The question is which share of In replaced by Ga brings the lattice parameter a of Al2In3As4P (Cm) to 13.7614 Å, within 0.0300 Å. Each run uses PET-OMAD-S in UPET. Available settings for runs: 0, 33.3, 66.7 and 100 %, and none in between.

Run one: 66.7 %, with 13.4031 Å.

This is below the target. To find the direction, a second run follows at 0 %, giving 13.7818 Å.

The result lies within tolerance, and the search is complete after two runs.

Interpolation between the runs gives about 3.6 % for exactly 13.7614 Å.